### Picking a crystal from crystals that contain yttrium by its density

One of 14 crystals that contain yttrium is wanted with a density of 6.57 g/cm³, within 0.07 g/cm³. Candidates are calculated one at a time with r2SCAN, using VASP.

What is known beforehand is the mean atomic mass of each crystal, listed in the table below.

| candidate | structure | mean atomic mass (u) |
|---|---|---|
| Y3Sc2Al3N8 | Cm | 34.35 |
| Y2Sc2GaN5 | R3m | 40.75 |
| YSc2AlN4 | Pmm2 | 32.73 |
| Y2TaNbO8 | P2 | 48.30 |
| Y3AlN | Pm-3m | 61.54 |
| YScGa2N4 | I-4 | 41.17 |
| LaYAl2O6 | Pmma | 37.78 |
| YIn | CsCl type | 101.86 |
| YScO3 | I4/mcm | 36.37 |
| YGaO3 | R3c | 41.33 |
| YAlO3 | R32 | 32.78 |
| YGaN2 | C2/m | 46.66 |
| YSn2 | cubic Laves | 108.78 |
| LaYSc2O6 | Cm | 41.37 |

Earlier results for crystals that contain yttrium offer a useful guide: among them, a higher mean atomic mass mostly goes with a higher density. That pattern shapes the choice of which candidate to try. First in line is Y2Sc2GaN5, with a calculated density of 5.50 g/cm³. Since the value is below the target, the search moves to a crystal with a higher mean atomic mass, namely Y3AlN (61.54 u), which gives 4.71 g/cm³. The result for Y3AlN moved away from the target, against the rule of thumb, so the mean atomic mass is evidently not all that counts. The search goes on. Being too low, the result points towards a higher mean atomic mass, so YSn2 is tried next. Its mean atomic mass is 108.78 u, and it yields 6.63 g/cm³. This is within the tolerance of the target value, so this crystal is the answer.